Search for a target density among crystals that contain selenium

Among 13 crystals that contain selenium, a crystal is sought whose density equals 4.495 g/cm³, within 0.100 g/cm³. Each candidate is calculated in turn with PBE in Quantum ESPRESSO. For all candidates, the mean atomic mass is known already, as listed here.

```
candidate           mean atomic mass (u)
CdPbSeS (P4/mmm)                  107.66
Zn3Se2S (Imm2)                     64.36
In2CuAgSe2S2 (P-4)                 77.89
Ge2Sn2Te3Se (Cm)                  105.56
Cd5Hg3Se4S4 (R3m)                 100.50
Zn5Te2SeS2 (I-4m2)                 72.52
NaBiP2Se6 (P2_1)                   76.77
Sn5SeS4 (Immm)                     80.08
Mg3Se2S (Imm2)                     43.82
Sn4PbSe5 (I4/mmm)                 107.69
ZrSe2 (P4_2/nmc)                   83.06
MgMn5Se3S3 (P3m1)                  52.67
Cs2Se (P6_3/mmc)                  114.93
```

Earlier results for crystals that contain selenium show that those with a higher mean atomic mass mostly have a higher density, and this guides the choice.

First in line is In2CuAgSe2S2. Its calculated density is 5.142 g/cm³. A lower mean atomic mass is needed after this high result, and Zn3Se2S, at 64.36 u, is calculated next, giving 4.786 g/cm³. From a straight line through the two latest points, a mean atomic mass of about 53.30 u is expected to meet the target. Next comes MgMn5Se3S3, whose mean atomic mass of 52.67 u is the closest available, with a result of 3.597 g/cm³. The search ended without a match. Based on the results gathered and the rule that guided the search, the wanted crystal was expected to have a mean atomic mass between 52.67 u and 64.36 u, yet none of the untried candidates fell within that range. The closest result was that of Zn3Se2S, at 4.786 g/cm³.